# Screening crystals that contain strontium for their formation energy

Using PBEsol in GPAW, we calculate the formation energy of 9 crystals that contain strontium one by one until a value of −2.595 eV/atom, within 0.080 eV/atom, is found.

We begin from the volume per atom of the candidates, taken from earlier calculations and given in the table that follows.

```
candidate           volume per atom (Å³)
Sr2ZrRuO6 (P4/mmm)                  13.0
Sr2HgBi2 (Ibam)                     34.8
SrIn3 (Cu3Au type)                  26.9
SrCdAsF (P4/nmm)                    20.5
SrSc2TiO6 (P4/mmm)                  12.4
SrTiAl2O6 (I-42m)                    9.9
SrZrAs2 (R-3m)                      24.1
NaSr2TaS6 (Fm-3m)                   23.5
Sr2NbSbO6 (I4/m)                    14.1
```

To guide the choice, we rely on earlier results for crystals that contain strontium: in these, a larger volume per atom is mostly found together with a higher formation energy. Starting with SrIn3, we obtain a formation energy of −0.330 eV/atom. We are above the target, so a crystal with a smaller volume per atom comes next. For SrTiAl2O6, with 9.9 Å³, the value is −2.869 eV/atom. A linear estimate based on the last two points places the target at a volume per atom of roughly 11.7 Å³. We therefore calculate SrSc2TiO6, whose volume per atom of 12.4 Å³ is closest, and obtain −2.606 eV/atom. The result agrees with the target within the tolerance, so the search ends with this crystal.